**Which of the crystals of 5 elements has the wanted band gap**

Among 11 crystals of 5 elements, we look for one with a band gap of 0.849 eV, within 0.200 eV. The band gap is calculated for one candidate at a time with GLLB-SC in GPAW. The atomic positions and cell shapes come from an earlier relaxation with r2SCAN, a different method from the one used for the values themselves. The mean atomic mass of every candidate is already known and is listed in the table below.

| candidate | mean atomic mass (u) |
|---|---|
| BaSrZrTiO6 (F-43m) | 46.0 |
| Ba2SrSi6N2O12 (P3) | 32.6 |
| Zn2Cd2TeSe2S (Pmm2) | 84.1 |
| HfAlGaMoO8 (Cm) | 41.6 |
| ZnBe5Cd3Hg3S12 (P31m) | 59.8 |
| Mg3ZnCd2Se3S3 (Cm) | 58.0 |
| Na4Ag4Te2SeS (I4mm) | 74.1 |
| TiGeSn2Se4S4 (C2) | 66.8 |
| ScInSiGeO7 (P1) | 33.9 |
| Zn2BeCdTe2Se2 (Cmm2) | 83.2 |
| Zn3Cd3Te4SeS (P1) | 96.2 |

Previous results for crystals of 5 elements point to a pattern. Those with a higher mean atomic mass tend to have a smaller band gap, and this pattern steers the search.

The first candidate is Zn2Cd2TeSe2S, whose band gap comes out at 1.350 eV. To bring the value down toward the target, we take Zn3Cd3Te4SeS, with a higher mean atomic mass of 96.2 u. Its result is 0.867 eV. The value now falls within the accepted range around the target, so this is the crystal the search was after.